## Finding the share of S replaced by Se that gives ReWS4 (single layer) a chosen lattice parameter b

I tried to determine the share of S replaced by Se at which ReWS4 (single layer) reaches a lattice parameter b of 5.58 Å, allowing a deviation of 0.01 Å. All runs were done with PBEsol in GPAW. The settings available to me were 0, 25, 50, 75 and 100 %, and no others.

I started at 50 % and got 5.54 Å.

The value was below the target, but with only one run I did not know in which direction to change the setting. I therefore tried 25 % next and got 5.52 Å.

I drew a straight line through my last two results, which crosses the target near 100 %. The nearest setting available was 100 %, giving 5.68 Å.

Between 50 % and 100 % the result passes the target, so I ran 75 % next. This gave 5.58 Å.

Because this result is within the tolerance of the target, I did not need any further runs.

Here are all the runs described above, in the order in which I carried them out.

| share replaced (%) | b (Å) |
|---|---|
| 50 | 5.54 |
| 25 | 5.52 |
| 100 | 5.68 |
| 75 | 5.58 |